Among 9 crystals of space group Imm2 that contain lead, one with a minimum optical phonon frequency of 33.37 cm⁻¹, within 0.90 cm⁻¹, is sought. Calculations use PET-OMat-S in UPET 0.3.1, one candidate per run. The candidates and their bulk moduli, from earlier calculations:

```
candidate  bulk modulus (GPa)
Ge2Sn3Pb                   37
GeSnPb                     36
Ge9Pb                      51
GePb5C4                    67
GePb3C2                    60
Ge2Pb5C3                   54
HgPb2Te3                   18
Hf2SiPbO8                 187
Ge5SnPb4                   38
```

Earlier results for crystals of space group Imm2 that contain lead show that those with a higher bulk modulus mostly have a higher minimum optical phonon frequency. This guides the choice of the next candidate.

Candidate one, HgPb2Te3, yields 14.98 cm⁻¹.

To raise the value, GePb5C4 (bulk modulus 67 GPa, so higher) is tried: 43.19 cm⁻¹.

Linear estimate: bulk modulus near 50 GPa. The nearest remaining candidate, Ge9Pb at 51 GPa, gives 36.32 cm⁻¹.

Estimating linearly, the target corresponds to a bulk modulus of about 44 GPa. Ge5SnPb4, at 38 GPa, is run next and gives 33.36 cm⁻¹.

With this result inside the tolerance, this crystal is the answer. The search ends.